Target for this search: a band gap of 7.436 eV for CaLiAlF6 (P-31c), within 0.010 eV, set by choosing the biaxial strain in the (0001) plane. The runs are done with LDA in SIESTA. The crystal structures used here had been relaxed beforehand with PBEsol. Runs are possible only at the following settings: -1.5, -0.75, 0, +0.75 and +1.5 %.

At 0 %, the first result is 7.542 eV. The result lies above the target. To find out which way to move, a second run is made at -1.5 %, giving 7.629 eV. From the last two runs, a straight line puts the target at about +1.83 %. Closest to that is +1.5 %, with a result of 7.433 eV. With this result inside the tolerance, no further runs are needed.